# Data on CuH (wurtzite): minimum direct gap versus biaxial strain in the (0001) plane

This section follows a search for the biaxial strain in the (0001) plane that brings the minimum direct gap of CuH (wurtzite) to 1.38 eV, with a tolerance of 0.01 eV, based on PBEsol runs in VASP. Runs are available at -2.4, -1.2, 0, +1.2 and +2.4 % and at no other settings, which means the setting in question can only be one of these.

At 0 %, the first value obtained is 1.42 eV. Since the value is too high and one run cannot indicate the direction, a second calculation is carried out at -2.4 %, with a result of 1.49 eV. A straight line through the last two runs reaches the target at about +1.4 %, so the nearest available setting, +1.2 %, is taken next and gives 1.38 eV. This lies within the tolerance, so the search ends here after three runs.